## A crystal with a chosen minimum direct gap among crystals of space group Amm2

Among 9 crystals of space group Amm2, which one has a minimum direct gap of 3.006 eV to within 0.080 eV? I find out by calculating candidates one by one with PBE, in CP2K.

Earlier calculations give the following values of volume per atom for the candidates.

| candidate | volume per atom (Å³) |
|---|---|
| KLuHf2Se6 | 28.87 |
| BaTi2SnO6 | 13.53 |
| ZrSn2Pb3O9 | 14.86 |
| GaAl3As4 | 23.76 |
| BaCaZr2O6 | 14.94 |
| TiGeO3 | 12.69 |
| Al3GaSb4 | 30.28 |
| NbGaPb2O6 | 13.44 |
| HfPbO3 | 14.42 |

Earlier results for crystals of space group Amm2 show that those with a larger volume per atom mostly have a smaller minimum direct gap, and I use this to guide the choice.

KLuHf2Se6 comes first and gives 0.953 eV. To bring the value up I take BaCaZr2O6, whose volume per atom of 14.94 Å³ is smaller. It yields 3.732 eV. To bring the value down I take GaAl3As4, whose volume per atom of 23.76 Å³ is larger. It yields 0.980 eV. The search ends without a match. From the results so far and the rule that guided the search, the wanted crystal should have a volume per atom between 14.94 Å³ and 23.76 Å³, but none of the untried candidates falls in that range. The closest result was that of BaCaZr2O6, at 3.732 eV.